The question was at which share of P replaced by As the volume per atom of GaPO4 (P3_121) comes to 12.883 Å³, within 0.040 Å³. I answered it by calculations with PBEsol in Quantum ESPRESSO. Runs are possible only at the following settings: 0, 33.3, 66.7 and 100 %.

The first run, at 100 %, gave 13.769 Å³. With the extreme setting of the first run giving too high a result, every remaining candidate lay on a single side of it. Of these, 66.7 % was tried next, and the calculation returned 13.483 Å³.

The value moved toward the target without reaching it. Continuing in the same direction, the run at 0 % gave 12.878 Å³. With this result the target is met within the tolerance, after three runs. If one interpolates between the runs, a value of exactly 12.883 Å³ corresponds to about 0.6 %.

All runs referred to so far appear in the table below, in the sequence in which they were performed.

```
share replaced (%)  volume per atom (Å³)
100                               13.769
66.7                              13.483
0                                 12.878
```